At what strain along [001] under uniaxial stress does the volume per atom of ScSnSe2I (I-4m2) reach 35.61 Å³ within 0.02 Å³? Runs with revPBE in Quantum ESPRESSO 7.5 settle this. Calculations are available only at 0, +1, +2 and +3 %, so the answer must be chosen from these settings.

At 0 %, the starting point, the result is 35.31 Å³.

The value so far is too low. Since stretching a crystal usually gives it more volume, the next run uses +1 %, which gives 35.46 Å³.

The last two points, joined by a straight line, meet the target at roughly +2.0 %. The closest available setting is +2 %, with a result of 35.61 Å³.

The result is within the tolerance, which ends the search after three runs.

The following table summarizes every run in the sequence in which it was carried out.

| strain (%) | volume per atom (Å³) |
|---|---|
| 0 | 35.31 |
| 1 | 35.46 |
| 2 | 35.61 |